# Finding the biaxial strain in the (001) plane that gives Si7C (Cm) a target volume per atom

We determine the biaxial strain in the (001) plane at which the volume per atom of Si7C (Cm) reaches 17.66 Å³ within 0.03 Å³, using PET-OMat-S calculations in UPET. Runs are available at -1.5, -0.75, 0, +0.75 and +1.5 % and at no intermediate values.

A first calculation at 0 % returns 17.49 Å³. At this stage the result is too low. It is known that stretching a crystal usually gives it more volume. The search therefore moves to +1.5 %, which yields 17.85 Å³.

Following a straight line through the latest pair of runs points to roughly +0.71 %. The calculation at +0.75 % returns 17.67 Å³. The result agrees with the target of 17.66 Å³ within the tolerance, and the search is complete.